**Search among crystals that contain rhodium for a target maximum atomic spin moment**

The maximum atomic spin moment of 13 crystals that contain rhodium is calculated one by one with LDA in FLEUR until one comes to 7.0 μB within 0.3 μB. The geometries were relaxed with PBEsol prior to these calculations.

Known density of states near the Fermi level of the candidates, from earlier calculations:

```
candidate    structure  DOS within 0.2 eV of the Fermi level (states/eV per atom)
AlFePtRh          Pmmm                                                        1.0
GdIn5Rh         P4/mmm                                                        0.4
Fe4Co3Rh        P4/mmm                                                        1.0
MnNiRhSn         F-43m                                                        0.8
CrRh3       Cu3Au type                                                        0.9
GdRh3B           Pm-3m                                                        0.7
EuRh2As2        I4/mmm                                                        0.9
Co3Rh            P-6m2                                                        1.4
CeIn3Cd2Rh       P-4m2                                                        1.2
CuRh           WC type                                                        1.4
MnRh2Si        Heusler                                                        0.6
Co2Rh        CdI2 type                                                        1.5
MnCoRhGe         F-43m                                                        0.4
```

The candidates are crystals that contain rhodium. Earlier results for crystals that contain rhodium indicate that a higher density of states near the Fermi level mostly comes with a smaller maximum atomic spin moment, and this guides which candidate is tried. The first candidate is Co2Rh, with a maximum atomic spin moment of 1.6 μB. The next candidate, MnRh2Si, has a lower density of states near the Fermi level of 0.6 states/eV per atom and gives 3.4 μB. Below target, so a lower density of states near the Fermi level is needed. GdIn5Rh, at 0.4 states/eV per atom, gives 6.9 μB. This matches the target of 7.0 μB within the tolerance, so the crystal is the one looked for.